**Finding a given maximum zone-centre phonon frequency without LO shift among crystals of space group F-43m that contain nitrogen**

This entry searches 12 crystals of space group F-43m that contain nitrogen for one whose maximum zone-centre phonon frequency without LO shift is 757.4 cm⁻¹ to within 10.0 cm⁻¹. Candidates are calculated one after another with PBEsol, using VASP 6.6.1.

For each candidate the bulk modulus is already known from earlier calculations, and these values are collected in the following table.

```
candidate  bulk modulus (GPa)
Hf5GeN8                227.71
Si5SnN8                274.65
TiSi4GeN8              274.31
Si4GePbN8              247.23
Hf5SiN8                238.27
HfSi4GeN8              264.46
GeSn5N8                182.21
TiSi5N8                286.14
ZrSi5N8                269.39
HfSi5N8                274.97
Zr5SiN8                222.90
Si5CN8                 314.41
```

Earlier results for crystals of space group F-43m that contain nitrogen point to a tendency for the maximum zone-centre phonon frequency without LO shift to be higher when the bulk modulus is higher, and the search makes use of this.

The calculation for ZrSi5N8, the first candidate, yields a maximum zone-centre phonon frequency without LO shift of 1051.2 cm⁻¹.

The value is too high, which points to a lower bulk modulus. The next choice, GeSn5N8 at 182.21 GPa, yields 760.6 cm⁻¹.

This meets the target of 757.4 cm⁻¹ within the tolerance, so this crystal is the match, after two runs.